This search covers 12 crystals of two elements. The target is a minimum direct gap of 1.134 eV, within 0.200 eV. We run PBE+D2 in Quantum ESPRESSO for one candidate at a time.

The table below lists the known mean atomic mass of each candidate.

| candidate | structure | mean atomic mass (u) |
|---|---|---|
| CuI | wurtzite | 95.22 |
| Rb2Te | antifluorite | 99.51 |
| BN | zinc blende | 12.41 |
| SiO2 | P6_222 | 20.03 |
| As2O3 | Fdd2 | 39.57 |
| TiO2 | P3_221 | 26.62 |
| SiO2 | Fd-3m | 20.03 |
| SiC | zinc blende | 20.05 |
| MoSe2 | P6_3/mmc | 84.63 |
| GeO2 | Fd-3m | 34.88 |
| Mg3Sb2 | P-3m1 | 63.29 |
| MgO | rock salt | 20.15 |

This rule holds for crystals of two elements in earlier results: if the mean atomic mass is higher, the minimum direct gap is mostly smaller. It guides the search.

The search begins with MoSe2, which gives 1.378 eV. The result is too high, so we go to a higher mean atomic mass. The next candidate is CuI (mean atomic mass 95.22 u). We get 1.316 eV. This matches the target of 1.134 eV. The search ends here.